# A scan over the biaxial strain in the (010) plane to reach a wanted density for CoNiO2 (Pmmm)

This search asks which biaxial strain in the (010) plane gives CoNiO2 (Pmmm) a density of 6.77 g/cm³, within 0.01 g/cm³. The calculations are done with PBE in VASP. Runs can be done at -3, -2, -1 and 0 %, but not at any setting in between or beyond.

The search begins at 0 %, with a result of 6.65 g/cm³. The value we have is too low, and we know that stretching a crystal usually lowers its density. That points us to -1 %. This run gives 6.71 g/cm³. From a straight line through the two latest results, the target should be reached at about -2.0 %. Running at -2 %, the nearest option, gives 6.77 g/cm³. That falls close enough to 6.77 g/cm³, and the search is done.